A target density among crystals of two elements

The task is to find, among 10 crystals of two elements, a crystal with a density of 17.05 g/cm³, to within 0.50 g/cm³. Each candidate is calculated separately with LDA in ABINIT.

Each candidate's mean atomic mass is already available. The table lists it.

| candidate | mean atomic mass (u) |
|---|---|
| Mg3Si (Pmm2) | 25.2 |
| NiPt (P4/mmm) | 126.9 |
| Ti3Ag (Cu3Au type) | 62.9 |
| CO2 (I-42d) | 14.7 |
| BP (zinc blende) | 20.9 |
| Ti2C (R-3m) | 35.9 |
| LiO (P4/mmm) | 11.5 |
| Ta2C (CdI2 type) | 124.6 |
| SiO2 (P3_121) | 20.0 |
| YbP (rock salt) | 102.0 |

Among crystals of two elements, a higher mean atomic mass has mostly gone with a higher density in earlier results. The search uses this to choose candidates. First we calculate BP: the density is 3.07 g/cm³. The result falls short of the target. We pick a crystal with a higher mean atomic mass, NiPt at 126.9 u, and obtain 16.98 g/cm³. With this result the target of 17.05 g/cm³ is met, and the search among the crystals is complete.